## Finding the share of Cd replaced by Mg that gives CdO (zinc blende) a chosen mean nearest-neighbour distance

For CdO (zinc blende) I look for the share of Cd replaced by Mg at which the mean nearest-neighbour distance comes to 2.0335 Å, within 0.0100 Å, using MACE-MPA-0 calculations in MACE. I can only run the calculation at 0, 25, 50, 75 and 100 %, so I will restrict the search to these settings.

My first calculation is at 100 %. It gives 1.9934 Å. My first run used a setting at one end of the range, and the value came out too low. That leaves settings on one side only, so I try 50 % next, which gives 2.0620 Å. From a straight line through the two latest points I estimate about 71 %. So I run at 75 %, the nearest setting available, and find 2.0310 Å. This is close enough to the target of 2.0335 Å, and the search ends after three runs.